### Finding the share of Te replaced by Se that sets the band gap of WTe2 (single layer)

We look for the share of Te replaced by Se at which WTe2 (single layer) has a band gap of 1.682 eV, within 0.020 eV. The runs use PBE in GPAW. Geometries were taken from an earlier relaxation with PBEsol. The search is limited to 0, 37.5, 62.5, 87.5 and 100 %. Runs at other settings are not possible.

The first run, at 37.5 %, gives 1.331 eV. This is too low. One run does not show which way to go, so we try 87.5 %. It gives 1.558 eV. Right direction, but too short. We continue to 100 % and get 1.677 eV. The result meets the tolerance. We stop here.

All runs described above are listed here in order.

```
share replaced (%)  band gap (eV)
37.5                        1.331
87.5                        1.558
100                         1.677
```